A formation energy of -1.34 eV/atom, within 0.10 eV/atom, was sought among 10 crystals that contain manganese by calculating one candidate at a time with PBEsol in VASP. Earlier calculations have provided the mean nearest-neighbour distance for each candidate. These values are given below.

```
candidate   structure  mean nearest-neighbour distance (Å)
Ti2MnNi3O8       R-3m                                1.906
Mn3GaCo4     I4_1/amd                                2.418
Mn5CdSe        P4/mmm                                2.508
SmMn2AlAs        I4mm                                2.542
Sc2MnFeO6         R-3                                1.955
CsKMnH6         F-43m                                1.957
MnCoBi2O6        P4mm                                1.991
MnFeNi3Cu3      P-4m2                                2.498
Mn3Zn4Pt         Cmmm                                2.612
La2MnSiO6      P4/mmm                                1.981
```

For crystals that contain manganese, earlier results indicate that the formation energy is mostly higher where the mean nearest-neighbour distance is larger. This was taken into account when the candidates were chosen.

The calculation for Mn3Zn4Pt, taken first, gave -0.07 eV/atom. Too high a result led to the choice of a crystal with a smaller mean nearest-neighbour distance, namely Mn3GaCo4 (2.418 Å), which yielded -0.12 eV/atom. This result is too high, so a candidate with a smaller mean nearest-neighbour distance was taken next: La2MnSiO6, with a mean nearest-neighbour distance of 1.981 Å. It gave -2.86 eV/atom. This result is too low, so a candidate with a larger mean nearest-neighbour distance was taken next: MnCoBi2O6, with a mean nearest-neighbour distance of 1.991 Å. It gave -1.30 eV/atom. The search was accordingly concluded, this crystal being the one that was looked for.